The question here is at which biaxial strain in the (010) plane the in-plane stress of SrCu2N2 (P2/m) reaches 2.7 GPa, within 0.3 GPa, and we answer it with PBEsol calculations in VASP 6.6.1. Runs are only possible at the following settings: -1.5, -0.75, +0.75 and +1.5 %.

At +0.75 %, the first calculation yields 1.4 GPa.

Our current value is too low. Physics points the way here: more stretching needs more tensile stress. Following that, we moved to +1.5 % and obtained 2.7 GPa. With that, the result sits within the tolerance of the target, and the search closes after two runs.